So we have 13 crystals that contain vanadium to pick from. Target density: 13.27 g/cm³, tolerance 0.30 g/cm³. Calculations are PBEsol in Quantum ESPRESSO, one crystal at a time. First, the mean atomic mass. We already have it for all of them:

```
candidate,structure,mean atomic mass (u)
VNiPt,Imm2,102
Ti2NbVSi4,Pmmm,44
VBO4,I-4,21
HfVN2,Imm2,64
ScHfV2Al4Sb4,C222,77
TaVP2,Pmm2,73
ScVAl2Sb2,F222,66
VInO4,Cmmm,38
TiV,WC type,49
TiNbVMoSi4,Pmm2,50
VFeO3,R3c,31
VPt2,Immm,147
MgVO2,C2/m,27
```

In crystals that contain vanadium, earlier results link the two. A higher mean atomic mass mostly means a higher density. We let that steer the choice. The first run is ScVAl2Sb2, and it gives 5.86 g/cm³. Below target. Next is VPt2, whose mean atomic mass is higher, at 147 u. We get 17.28 g/cm³. The value is too high, so we move to a lower mean atomic mass. We take VNiPt (102 u) and get 13.35 g/cm³. Target met. VNiPt gives 13.35 g/cm³, after three runs in total.